## Picking out one of the crystals that contain zirconium with a given density of states near the Fermi level

Among 12 crystals that contain zirconium, which one has a density of states near the Fermi level of 0.99 states/eV per atom, within 0.03 states/eV per atom? We calculate the density of states near the Fermi level one candidate at a time with revPBE in SIESTA.

The earlier calculations give us the volume per atom of every candidate, as the table shows:

| candidate | volume per atom (Å³) |
|---|---|
| ZrTiC2 (P4/mmm) | 11.892 |
| Zr5C2N3 (C2/m) | 12.687 |
| ZrTi2TaN4 (P4mm) | 10.768 |
| ZrTi3Si2Ge2 (Pm) | 16.694 |
| ZrTiN2 (R-3m) | 11.065 |
| ZrCu (R-3m) | 18.441 |
| Zr2GeSn (P3m1) | 24.921 |
| Zr4HfN5 (I4/m) | 12.251 |
| Zr3Cu (Cu3Au type) | 20.466 |
| ZrCu (Cmcm) | 17.917 |
| ZrTaNb2N4 (R3m) | 11.258 |
| ZrN (rock salt) | 12.305 |

What guides the choice is a trend in earlier results for crystals that contain zirconium: where the volume per atom is larger, the density of states near the Fermi level is mostly higher too.

The first candidate is ZrTaNb2N4, with a density of states near the Fermi level of 0.43 states/eV per atom. The value is too low. The next choice is therefore ZrCu (Cmcm), which has a larger volume per atom of 17.917 Å³, and its result is 1.00 states/eV per atom. This is the one we wanted, and the search ends after two runs.